Using PBEsol in Quantum ESPRESSO, we looked for the biaxial strain in the (001) plane at which the volume per atom of TiC (rock salt) equals 10.070 Å³ to within 0.030 Å³. Only the settings -1.6, -0.8, 0, +0.8 and +1.6 % are available for runs, so the search is limited to these.

A first run at +0.8 % comes out at 10.019 Å³. Our current value is too low. Physics points the way here: stretching a crystal usually gives it more volume. Following that, we moved to +1.6 % and obtained 10.144 Å³. The target of 10.070 Å³ lies between the results for +0.8 % and +1.6 %, two neighbouring settings, and neither is close enough to count. The search therefore ends with +0.8 % as the closest setting, at 10.019 Å³. Linear interpolation between the two results suggests the target would be reached at about +1.13 %.